The aim is to find the biaxial strain in the (001) plane that brings the density of YIr2 (cubic Laves) to 15.08 g/cm³, within 0.01 g/cm³. This is done by a sequence of calculations with PBEsol in the unnamed plane-wave code. The settings open to calculation are restricted to -1.5, -1, -0.5 and 0 %.

The first run, at 0 %, gives 14.94 g/cm³. The value obtained so far is too low. Since stretching a crystal usually lowers its density, the next run is made at -0.5 %, which gives 15.01 g/cm³. If the last two runs are joined by a straight line, the target is reached at about -1.00 %. The nearest setting that can be used is -1 %, where the value is 15.09 g/cm³. The deviation from the target of 15.08 g/cm³ is within the tolerance, so the search stops here, after three runs in all.